Using PET-OMAD-S in UPET, the lattice parameter a of Na2S (antifluorite) is calculated at several values of the share of S replaced by Se until it comes to 6.7805 Å, within 0.0100 Å. Possible runs are restricted to the settings 0, 25, 50, 75 and 100 %.

A first calculation at 0 % gives 6.5072 Å.

Next run: 25 %, which gives 6.5762 Å. It was chosen because the first run used a setting at one end of the range and gave too low a value, so all remaining candidates lie on one side.

The linear estimate from the last two runs is about 99 %. The nearest setting that can be used is 100 %. It gives 6.7826 Å.

This is within the tolerance, so the search stops here.

Below is the full list of runs, in the same order as they were made.

```
share replaced (%)   a (Å)
0                   6.5072
25                  6.5762
100                 6.7826
```